At which biaxial strain in the (001) plane does the Drude plasma energy of Ta (bcc) reach 8.882 eV, within 0.020 eV? We answer this with PBEsol calculations in the unnamed plane-wave code. Runs can be performed at 0, +1, +2 and +3 %, but not at any intermediate setting.

Our first run is at +3 % and gives 8.732 eV. The first run used an end setting of the range and gave a value that is too low, so only settings on one side remain. We therefore continue with +1 %, which gives 8.996 eV. The last two runs suggest, on a straight line, a setting of about +1.9 %. We use +2 % and get 8.878 eV. This is within the tolerance, so the search ends here after three runs.